We look for the thickness of a film with (11-20) faces at which the electron affinity of ZnCdSeS (R3m) reaches 3.845 eV, within 0.010 eV, using PBE+D3(BJ) in GPAW. Before these calculations, the crystal structures were relaxed with PBEsol. Any run has to use one of 6, 8, 10 and 12 Å.

First, at 12 Å: 4.118 eV. Since the opening run used a limiting setting and its value was too high, only one side is left to try. Running 10 Å next gives 4.035 eV. That moved toward the target without reaching it. Further on, 8 Å gives 3.986 eV. The direction was right, so we push on to 6 Å, which gives 3.838 eV. The target of 3.845 eV is thus met within the tolerance after four runs.